The question is which biaxial strain in the (001) plane brings the volume per atom of CdGeP2 (I-42d) to 22.341 Å³ within 0.020 Å³. I calculate this with PBE0 in the unnamed code. My calculations cover -1, -0.5, 0, +0.5 and +1 % and nothing else.

The run at 0 % comes first and gives 22.433 Å³. Because stretching a crystal usually gives it more volume and the current value is too high, the next setting to try is -0.5 %. It gives 22.335 Å³. With this, the search is done. The result is within the tolerance, and it took two runs. Exactly 22.341 Å³ would correspond to about -0.469 %, interpolated between the runs.